On the minimum direct gap of crystals of space group Pm and the search for a target value

A crystal with a minimum direct gap of 0.95 eV within 0.02 eV is sought among 13 crystals of space group Pm. The calculations, performed one candidate at a time, employ LDA in FLEUR. The crystal structures entering these calculations had been optimized with rev-vdW-DF2.

For every candidate, the mean atomic mass is available beforehand and is summarized in the table.

```
candidate     mean atomic mass (u)
Sn2Pb2Se3S                  115.10
MgCdSn2O4                    54.77
Sn4Se3S                      92.98
Pb8Se5S3                    134.29
Ge4Se3S                      69.94
SnPbSeS                     109.24
Sn4TeSeS2                    93.19
Ge2Sn2Te2SeS                 93.61
Pb4TeSe2S                   143.30
WMo3Te5S3                   100.49
Ge3SnSe2S2                   69.83
GeSnTeSe                     99.48
Ge3SnSe3S                    75.70
```

As earlier results for crystals of space group Pm show, candidates whose mean atomic mass is higher usually have a minimum direct gap that is smaller. The search is steered by this trend.

The search starts with GeSnTeSe, which gives 0.53 eV. The result being too low, the search proceeds to MgCdSn2O4, whose mean atomic mass of 54.77 u is lower. It returns 1.20 eV. A linear estimate from the two most recent results suggests a mean atomic mass of approximately 71.45 u. The nearest remaining candidate is Ge4Se3S, with 69.94 u, which yields 0.91 eV. From a straight line through the last two results, a mean atomic mass of about 67.85 u is expected to meet the target. The remaining candidate nearest to this is Ge3SnSe2S2, at 69.83 u, giving 0.95 eV. With this result, the desired crystal has been found after four runs in total.